# Screening crystals of two elements for a target mean nearest-neighbour distance

Among 13 crystals of two elements, the one with a mean nearest-neighbour distance of 2.777 Å, within 0.040 Å, was sought by calculating one candidate after another with GFN1-xTB in tblite 0.8.0. The mean atomic mass, already known for each candidate, is listed in the following table.

```
candidate    structure  mean atomic mass (u)
BN           NiAs type                 12.41
RuO2            rutile                 44.36
Ge3Sn            P-3m1                 84.15
SiGe3             P2/m                 61.49
AlP        zinc blende                 28.98
GeC               Pnnm                 42.32
Ge9Pb               Cm                 86.09
Ge7Sn             Pmm2                 78.39
InAs          wurtzite                 94.87
TaW6              C2/m                183.43
Ag2Br3            R-3c                 91.09
SiGe9               Cm                 68.18
NiSi       zinc blende                 43.39
```

Since earlier results for crystals of two elements mostly pair a higher mean atomic mass with a larger mean nearest-neighbour distance, candidates were chosen with this in mind.

1. For Ge9Pb, the first candidate, the calculated mean nearest-neighbour distance is 2.518 Å.
2. Being too low, the result leads to Ag2Br3, a candidate with a higher mean atomic mass of 91.09 u. Its calculation gives 2.768 Å.

That matches 2.777 Å within the tolerance, so this crystal is the one being looked for.